**Matching a set transverse speed of sound within a group of crystals of space group Pmn2_1**

Which of 8 crystals of space group Pmn2_1 has a transverse speed of sound of 3.18 km/s, within 0.10 km/s? We calculate the transverse speed of sound for one candidate at a time. Each run uses PET-OMat-S in UPET 0.3.1. For each candidate, the mean nearest-neighbour distance is already known from previous calculations. The table collects them.

```
candidate    mean nearest-neighbour distance (Å)
SiCN2                                       1.55
Mg3Zn3Se4S2                                 2.46
Li2MgSiS4                                   2.25
GaAlN2                                      1.91
Al2AsP                                      2.41
In2AsP                                      2.60
TiNbO4                                      1.99
TiTaO4                                      1.97
```

Among crystals of space group Pmn2_1, a larger mean nearest-neighbour distance mostly goes with a lower transverse speed of sound. This is known from earlier results. It guides the choice of candidates.

1. We begin with SiCN2, which gives 7.24 km/s.
2. Too high. We move to a larger mean nearest-neighbour distance and choose Al2AsP (2.41 Å). The result is 3.81 km/s.
3. The last two results give a linear estimate. The target should lie at a mean nearest-neighbour distance of about 2.57 Å. Among those left, In2AsP is closest at 2.60 Å. It yields 2.38 km/s.
4. A straight line through the last two results puts the target at a mean nearest-neighbour distance of about 2.49 Å. Of the remaining candidates, Mg3Zn3Se4S2 comes nearest, with 2.46 Å. It gives 2.41 km/s.

The search ends here without a match. Based on the results so far and the rule that guided the search, the wanted crystal should have a mean nearest-neighbour distance between 2.41 Å and 2.46 Å. None of the untried candidates has a mean nearest-neighbour distance in that range. The closest result was that of Al2AsP, with 3.81 km/s. The search took four runs in total.